Picking a crystal with a set volume per atom from crystals of space group P6mm

Among 12 crystals of space group P6mm, we look for one with a volume per atom of 21.4 Å³, within 0.7 Å³, calculating each candidate separately with PBE in VASP 6.6.1.

For every candidate, the mean atomic mass is known in advance and given below.

| candidate | mean atomic mass (u) |
|---|---|
| Mg2Te3O | 74.57 |
| ZrTi2B3 | 36.56 |
| Si2Bi2Se | 110.62 |
| SrAl3O2 | 33.43 |
| BiTe | 168.29 |
| ZnBe4Te | 38.17 |
| Be3Te | 38.66 |
| SnH2 | 40.24 |
| Ti2PtTe3 | 112.27 |
| TaMnN2 | 65.98 |
| PbI3 | 146.98 |
| Al5P2 | 28.12 |

Among crystals of space group P6mm, a higher mean atomic mass mostly goes with a larger volume per atom, according to earlier results. The search uses this to choose the next candidate.

The search begins with Ti2PtTe3. Its volume per atom is 23.6 Å³. The result lies above the target. The next candidate therefore has a lower mean atomic mass: Si2Bi2Se, at 110.62 u, which gives 28.0 Å³. For Si2Bi2Se, the result moved away from the target. This shows that the mean atomic mass is not the whole story. The search goes on from here. Since the value is too high, we turn to Mg2Te3O, with a lower mean atomic mass of 74.57 u. The result is 29.0 Å³. The result for Mg2Te3O moved away from the target, against the rule of thumb, so the mean atomic mass does not account for everything. The search goes on. To bring the value down, the search moves to a lower mean atomic mass. With 33.43 u, SrAl3O2 is chosen, and it gives 19.7 Å³. Next comes SnH2, whose mean atomic mass of 40.24 u is closest to the linear estimate of 40.95 u. Its result is 20.9 Å³. That matches the target of 21.4 Å³, so this is the crystal that was sought.